Calculations with CHGNet 0.3.0 in the chgnet package serve to find the biaxial strain in the (001) plane that brings the density of Al2CoPt (P4/mmm) to 9.682 g/cm³, to within 0.008 g/cm³. Calculations are available only at -1, 0, +1 and +2 %, so the answer must be chosen from these settings.

The first run, at +2 %, gives 9.618 g/cm³. Because stretching a crystal usually lowers its density, a value that is too low calls for a move to 0 %. That setting gives 9.707 g/cm³. A linear estimate places the target at about +0.6 %. At +1 %, the nearest available setting, the result is 9.667 g/cm³. Neither 0 % nor +1 % reaches 9.682 g/cm³ within the tolerance, although their results enclose it and the two settings are neighbours. The better of them is +1 %, giving 9.667 g/cm³. A straight line between their results meets the target at about +0.6 %.